**Screening of crystals that contain bromine for a target volume per atom**

The task is to find which of 13 crystals that contain bromine has a volume per atom of 40.305 Å³, within 0.900 Å³. The volume per atom is calculated for one candidate at a time with PBE in VASP.

The following table lists the candidates with their mean atomic masses, which are known beforehand.

| candidate | structure | mean atomic mass (u) |
|---|---|---|
| KBr | CsCl type | 60 |
| Cd3Br4F2 | I4/mmm | 77 |
| Tl3I2Br | P-6m2 | 158 |
| Zn2BrN | P3m1 | 56 |
| K2NbBr3Cl3 | R3m | 57 |
| CuAg2TeS3Br | Cm | 73 |
| Mg8As4BrCl3 | R-3m | 43 |
| CsGeI2Br | Pmm2 | 108 |
| RbKBrNO8 | I-4m2 | 29 |
| W2Pb6Br3ClO10 | Amm2 | 93 |
| KBr | rock salt | 60 |
| K2OsH5Br | I4mm | 39 |
| Rb2SrPbBr6 | P2_1/c | 95 |

Earlier results for crystals that contain bromine show that those with a higher mean atomic mass mostly have a larger volume per atom. This guides the choice of candidates.

The search starts with K2OsH5Br, which gives 18.338 Å³. The result falls short of the target. The next candidate has a higher mean atomic mass: CsGeI2Br (108 u), which gives 40.653 Å³. With 40.653 Å³, CsGeI2Br meets the target. No further candidates are calculated.